Which of 9 films that contain lead attains an ionisation energy of 4.569 eV, within a tolerance of 0.020 eV? Candidates are calculated in turn, at the HSE03 level in VASP. The geometries used here are those obtained from an earlier relaxation with PBE. The table below lists the band gap of each candidate, taken from calculations carried out previously.

| candidate | crystal structure | film | band gap (eV) |
|---|---|---|---|
| Mg4SnPb(110) | – | 10 Å, Sn at the surface | 0.3 |
| Pb2SeS(11-20) | R-3m | 4.3 Å | 2.1 |
| GePbSe2(110) | P4/mmm | 11.9 Å | 1.2 |
| Pb3Te2S(10-10) | P-3m1 | 7.8 Å | 0.9 |
| SnPbSe2(11-20) | R-3m | 4.3 Å | 1.7 |
| Pb5TeS4(11-20) | R-3m | 4.3 Å | 2.1 |
| Pb3TeSe2(100) | Immm | 9.6 Å | 1.1 |
| SnPbSeS(11-20) | R3m | 8.5 Å | 1.4 |
| SnPb2TeS2(11-20) | P3m1 | 6.5 Å | 0.8 |

In earlier results for films that contain lead, the band gaps and ionisation energies have mostly risen together, a larger band gap usually meaning a higher ionisation energy. The selection follows this pattern. The first candidate is SnPbSeS(11-20), whose ionisation energy comes out at 4.790 eV. Being too high, the result points towards a smaller band gap. The choice falls on Pb3TeSe2(100) (1.1 eV), which gives 4.857 eV. With Pb3TeSe2(100), the value has moved in the wrong direction, so factors other than the band gap must play a part. The search goes on. To lower the result, a candidate with a smaller band gap is needed, and SnPb2TeS2(11-20) (0.8 eV) is calculated next, giving 4.569 eV. After three runs, SnPb2TeS2(11-20) is found to meet the target of 4.569 eV, with 4.569 eV.